We now use the unnamed code and r2SCAN to find out at what share of As replaced by P the band gap of InAs (zinc blende) comes to 0.799 eV, allowing a tolerance of 0.040 eV. We are limited to a fixed set of settings here, namely 25, 50, 75 and 100 %, so no other values can be chosen.

A first run at 25 % returns 0.305 eV. Because the first run was already at an extreme setting and came out too low, only settings in the other direction remain. We therefore move to 50 %, which gives 0.524 eV. A linear estimate from the last two runs points to about 81 %. The nearest setting we can use is 75 %, and it gives 0.773 eV. That falls within the tolerance, and the search is complete.